Which of 12 gallium-doped crystals has a change in volume per atom within 0.10 % of 0.61 %? Candidates are calculated one by one with MACE-MPA-0+D3(BJ) in MACE 0.3.16. For each candidate, the distance to the site's neighbours from earlier calculations is given below.

```
candidate    crystal structure                                                                defect  mean distance to neighbours (Å)
HfS2                 CdI2 type                                            Ga-doped, cell of 27 atoms                             2.51
Cd4TeSeS2                 P3m1                                            Ga-doped, cell of 32 atoms                             2.45
Li2TiGeO5               P4/nmm                                            Ga-doped, cell of 36 atoms                             1.85
WMo3S8                   P-6m2                                            Ga-doped, cell of 48 atoms                             2.44
SiGeO4                  C222_1                                            Ga-doped, cell of 24 atoms                             1.83
Al2In3As4N                 R3m                                            Ga-doped, cell of 30 atoms                             2.47
Al7Sb3As4                  R3m                                            Ga-doped, cell of 42 atoms                             2.50
Si4GeC5                  I-4m2                                            Ga-doped, cell of 50 atoms                             2.01
MnAlFe2                   Immm  Ga-doped, +0.75% biaxial strain in the (100) plane, cell of 32 atoms                             2.45
AlIn3N4                     Pm                                            Ga-doped, cell of 32 atoms                             2.00
MgZnSe2                    R3m                                            Ga-doped, cell of 28 atoms                             2.45
Zn3CdHg2Te6               P3m1                                            Ga-doped, cell of 36 atoms                             2.73
```

The candidates are gallium-doped crystals. For such gallium-doped crystals, earlier results link a larger distance to the site's neighbours with a smaller change in volume per atom in most cases. The choice relies on this link. The first calculation, for Ga-doped MnAlFe2, yields a change in volume per atom of 0.18 %. The value falls short of the target, so the search moves to a smaller distance to the site's neighbours. Ga-doped Si4GeC5, at 2.01 Å, gives -0.02 %. The result for Ga-doped Si4GeC5 moved away from the target, against the rule of thumb, so distance to the site's neighbours alone does not decide the outcome. The search continues. To bring the value up, Ga-doped Li2TiGeO5 is calculated next, with a smaller distance to the site's neighbours of 1.85 Å. It yields 1.27 %. Joining the two most recent results by a straight line indicates a distance to the site's neighbours of about 1.93 Å. Among those left, Ga-doped AlIn3N4 (2.00 Å) lies nearest and gives 0.60 %. This crystal is the one that was looked for, and the search ends here.